Runs with PET-OMAD-S in UPET are made on 9 crystals of four elements, one candidate at a time, to find one with a heat capacity at 300 K of 16.14 J/(K·mol of atoms) to within 0.30 J/(K·mol of atoms). For guidance, the known mean atomic mass of each candidate:

<table>
<tr><th>candidate</th><th>structure</th><th>mean atomic mass (u)</th></tr>
<tr><td>SrCaZnN2</td><td>Cmcm</td><td>44.2</td></tr>
<tr><td>Sr2CaBiN</td><td>P4/mmm</td><td>87.7</td></tr>
<tr><td>Ba2TiNbO6</td><td>Fm-3m</td><td>51.1</td></tr>
<tr><td>Si2GeSnO8</td><td>Cmmm</td><td>31.3</td></tr>
<tr><td>Mg2SiGeO6</td><td>R3</td><td>24.5</td></tr>
<tr><td>Al3GaAs3P</td><td>R3m</td><td>50.8</td></tr>
<tr><td>LuBi2BrO4</td><td>P4/mmm</td><td>92.1</td></tr>
<tr><td>MgCd2Te2Se</td><td>P3m1</td><td>97.2</td></tr>
<tr><td>CaSnB2O6</td><td>R-3</td><td>27.6</td></tr>
</table>

For crystals of four elements, earlier data show a higher heat capacity at 300 K mostly accompanying a higher mean atomic mass. That trend informs which candidate comes next.

We begin with LuBi2BrO4. Its heat capacity at 300 K is calculated as 22.29 J/(K·mol of atoms). As the result is above the target, the next candidate should have a lower mean atomic mass. CaSnB2O6, at 27.6 u, comes out at 16.21 J/(K·mol of atoms). That matches the target of 16.14 J/(K·mol of atoms). Search closed after two runs.